The task is to find, among 11 crystals of space group F-43m that contain palladium, one with a minimum optical phonon frequency of 143.6 cm⁻¹, within 5.0 cm⁻¹. Candidates are calculated one by one with PET-OMAD-S in UPET 0.3.1. The mean atomic mass is known for all of them. It is listed below.

```
candidate  mean atomic mass (u)
Li2GaPd                   47.51
MgCuPdSn                  78.25
Li2InPd                   58.78
ScZnAlPd                  60.93
Li2AlPd                   36.82
Be5Pd                     25.25
LiMgCdPd                  62.52
LiMgPdSn                  64.09
AgPd2Sn                  109.86
MgAgPdSn                  89.33
LiPdRhBi                 106.31
```

Earlier results for crystals of space group F-43m that contain palladium show a trend. Those with a higher mean atomic mass mostly have a lower minimum optical phonon frequency. This guides the choice.

1. First candidate: ScZnAlPd, giving 107.5 cm⁻¹.
2. Too low. Next comes a crystal with a lower mean atomic mass, Li2GaPd (47.51 u). Result: 158.0 cm⁻¹.
3. Linear estimate from the last two results: a mean atomic mass of about 51.34 u. The nearest remaining candidate is Li2InPd (58.78 u). Result: 142.7 cm⁻¹.

The tolerance is met, so this is the crystal we wanted.